For a set of 9 films with (11-20) faces, a candidate with an ionisation energy of 2.643 eV, within 0.100 eV, was sought. The calculations were performed with Quantum ESPRESSO and PBE, one candidate at a time. The following table lists the candidates together with their band gap, taken from earlier calculations.

```
candidate         crystal structure    film  band gap (eV)
SrZn2N2(11-20)                P-3m1   7.1 Å            0.3
ZnCd2SeS2(11-20)               P3m1   4.1 Å            2.1
ZnCdSeS(11-20)                 P3m1   6.1 Å            2.0
ZnBeO2(11-20)                  P3m1   4.5 Å            2.6
LiNbS3(11-20)                   R3c  12.6 Å            0.9
GaInSbP(11-20)                  R3m   4.3 Å            1.5
GaInAs2(11-20)                 P3m1   6.3 Å            0.9
Na3Li3Sb2(11-20)               P3m1   5.1 Å            0.4
K4BeAsP(11-20)                  R3m  11.3 Å            0.5
```

Among films with (11-20) faces, a larger band gap has been found in earlier results to go mostly with a higher ionisation energy, and the selection was guided accordingly.

Initially, Na3Li3Sb2(11-20) was calculated, and its ionisation energy was found to be 2.460 eV. As the value was too low, K4BeAsP(11-20) was taken next because of its larger band gap of 0.5 eV. A value of 2.673 eV was obtained. This crystal is therefore the one that was sought, and the search was ended.